# Identifying a crystal of specified band gap among crystals that contain aluminium

Calculations with LDA, performed in the unnamed plane-wave code for one candidate at a time, are used to find which of 15 crystals that contain aluminium has a band gap of 3.191 eV to within 0.100 eV. The candidates and their formation energy, as known from earlier calculations, are given in the table below.

| candidate | structure | formation energy (eV/atom) |
|---|---|---|
| LaYAl2O6 | P4/mmm | -3.6633 |
| NbAlSiGeO8 | I-4m2 | -2.7187 |
| ZnAl2SiO6 | I4/m | -2.2807 |
| Al3InP2N2 | R3m | -0.5836 |
| GaAlN2 | Cmmm | -1.1795 |
| Al3Ga3Sb5As | Cm | -0.1519 |
| Al8Co3Ni4Rh | P4/mmm | -0.7280 |
| AlGa2InBi3As | Cm | 0.0002 |
| CrAl10W | P312 | -0.1345 |
| Al2CdSnO6 | P-6m2 | -1.8989 |
| Al2SbP3 | P3m1 | -0.1761 |
| SrAl2SnO6 | I-42m | -2.8461 |
| Al2InP3 | P3m1 | -0.4541 |
| MgAl2SnO6 | R32 | -2.7705 |
| SrHfAl2O6 | I-42m | -3.4220 |

Among crystals that contain aluminium, a higher formation energy has in earlier results mostly gone with a smaller band gap, and the selection is guided accordingly.

The search begins with SrAl2SnO6, which gives 1.026 eV. Since the result is too low, the search moves to a lower formation energy. The candidate LaYAl2O6, whose formation energy is -3.6633 eV/atom, gives 3.139 eV. This crystal therefore meets the target of 3.191 eV, and the search concludes after two runs.